## Biaxial strain in the (0001) plane needed for a chosen minimum direct gap in Ga2In2Se3S (P3m1)

The minimum direct gap of Ga2In2Se3S (P3m1) should come to 0.82 eV, give or take 0.05 eV. We vary the biaxial strain in the (0001) plane and compute the minimum direct gap with HSE06@PBE in GPAW 26.7.0. The structures were relaxed beforehand with r2SCAN+D3(BJ). The available settings are -2, -1, 0, +1 and +2 %. No other settings can be run.

A first calculation at -2 % returns 1.77 eV.

The first run used an end setting and gave a value that was too high. Only settings on one side remain. The next is -1 %, which gives 1.54 eV.

From the last two runs, a straight line hits the target at roughly +2.1 %. At +2 %, the closest setting, the result is 0.85 eV.

The result meets the tolerance. We stop here.